# Searching crystals that contain selenium for a given minimum direct gap

I look among 14 crystals that contain selenium for one with a minimum direct gap of 0.628 eV, within 0.060 eV. Each candidate is calculated separately with revTPSS in VASP. I took crystal structures that had already been relaxed with PBE.

The following table gives the known mean atomic mass of every candidate.

| candidate | structure | mean atomic mass (u) |
|---|---|---|
| Cd2TeSe | P-4m2 | 107.85 |
| Mg3ZnSe3S | R3m | 50.91 |
| Mg2TeSe | P-6m2 | 63.80 |
| Pb2TeSe | P-4m2 | 155.24 |
| CaSnSe2 | R-3m | 79.18 |
| ZnCdTeSe | I2_12_12_1 | 96.09 |
| RbK3SeS4 | R3m | 45.55 |
| Mg3Cd3Se2S4 | P3m1 | 58.03 |
| In2CdSe4 | I-42m | 93.99 |
| ZrTiSe4 | P2_1/m | 75.83 |
| MgZn4Se2S3 | R3m | 53.99 |
| Cd3TeSeS | Imm2 | 95.98 |
| RbK3SeO4 | R3m | 38.41 |
| PbSe | rock salt | 143.09 |

I choose the candidates using a trend from earlier results: among crystals that contain selenium, the minimum direct gap is mostly smaller where the mean atomic mass is higher.

Starting with In2CdSe4, I find 0.904 eV. This is too high, so I take a crystal with a higher mean atomic mass next: ZnCdTeSe, whose mean atomic mass is 96.09 u. It gives 0.922 eV. Against the rule of thumb, ZnCdTeSe takes me further from the target. The mean atomic mass alone does not decide the result, and I go on. Since the value is too high, I move to Cd2TeSe, whose mean atomic mass is higher at 107.85 u. The result is 0.604 eV. This is the crystal I was after, which ends the search.